Controlling the lattice parameter a of Ta2Nb2C3 (R3m) through the share of Nb replaced by Mo

We searched for the share of Nb replaced by Mo that brought the lattice parameter a of Ta2Nb2C3 (R3m) to 5.380 Å, within 0.003 Å, using r2SCAN calculations performed with the unnamed code. The grid of settings comprised 0, 25, 50, 75 and 100 % only.

The search began at 100 %, where the value was 5.363 Å. A value that was too low came from the first run, which used an extreme setting. The remaining settings all lay on one side, so 75 % was taken next, with a result of 5.380 Å. This agreed with the target of 5.380 Å within the tolerance, and no more runs were needed after two runs.